Tuning the volume per atom of HfTiN2 (C2) by biaxial strain in the (001) plane

HfTiN2 (C2), volume per atom. Want 10.602 Å³, within 0.030 Å³. Will scan biaxial strain in the (001) plane. PBEsol calculations in the unnamed plane-wave code. The available settings are -2.4, -1.2, 0, +1.2 and +2.4 %. Nothing in between can be run.

At −2.4 % the value is 10.148 Å³. So far the value is too low. We know that stretching a crystal usually gives it more volume. That points to 0 %, which gives 10.447 Å³.

A line through the last two points hits the target near +1.2 %. Closest option is +1.2 %. Got 10.600 Å³. That is within the tolerance. We stop here.